The question was which of 9 crystals of space group P3m1 that contain sulfur has an effective electron mass of 1.4 mₑ, within 0.1 mₑ. I calculated the effective electron mass one candidate at a time with rVV10 in VASP 6.6.1.

The table below collects the band gap of the candidates from earlier calculations.

```
candidate,band gap (eV)
Pt4SeS3O4,0.5
ScGeSb3S7,0.7
Si4Se7S,0.3
Sc3GeSbS7,0.8
InGeSb3S7,0.5
GeBiSb3S7,0.4
Al4TeSeS2,0.6
GeBi2Sb2S7,0.5
Mo2SeS3,0.7
```

Among crystals of space group P3m1 that contain sulfur, a larger band gap has mostly gone with a larger effective electron mass in earlier results. That steered which candidate I picked next. Al4TeSeS2 came first and gave 0.6 mₑ. Since the result was too low, I moved to a crystal with a larger band gap, Sc3GeSbS7 (0.8 eV), and got 1.4 mₑ. The target is met by Sc3GeSbS7, with 1.4 mₑ, and the search needed two runs.